We run UPET with PET-MAD-S 1.6 at several values of the biaxial strain in the (001) plane until the mean nearest-neighbour distance of GaAgSeS (I2_12_12_1) lies within 0.0008 Å of 2.3759 Å. We restrict the calculations to the settings -3, -2, -1 and 0 %, since the setup admits no others.

The first run, at 0 %, gives 2.3919 Å. The current value is too high. Since stretching a crystal usually moves its atoms apart, the search moves to −1 %, which gives 2.3862 Å. Drawing a straight line through the last two results, we expect the target at about −2.8 %. The run at −3 %, the nearest setting, yields 2.3755 Å. With this result inside the tolerance around the target of 2.3759 Å, the search concludes after three runs.

All runs from this protocol appear below, in the order we carry them out.

```
strain (%)  mean nearest-neighbour distance (Å)
0                                        2.3919
−1                                       2.3862
−3                                       2.3755
```